At which biaxial strain in the (10-10) plane does the density of Bi2Se (P-3m1) reach 8.57 g/cm³, within 0.01 g/cm³? Calculations with PBE in GPAW 26.7.0 answer this. Runs can be made at 0, +1, +2 and +3 % only.

The first run, at 0 %, gives 8.65 g/cm³.
The result so far was too high. Since stretching a crystal usually lowers its density, the next run used +1 %. It gave 8.57 g/cm³.
This is within the tolerance, and the search ended.